## Finding the pressure at which InB2SbN2 (P3m1) reaches a target volume per atom

Here is how I found the pressure at which InB2SbN2 (P3m1) has a volume per atom of 11.855 Å³, to within 0.030 Å³. All runs were done with rev-vdW-DF2 in VASP. Bear in mind that the calculations can be set up at 0, 1.5, 3 and 6 GPa and at no other settings.

To begin with I tried 0 GPa, which gave 12.198 Å³. The value so far was too high, and since pressure lowers the volume per atom, the next setting had to lie on the side that corrects this. I chose 3 GPa, which gave 11.849 Å³. Since this lies within the tolerance, the search was complete after two runs.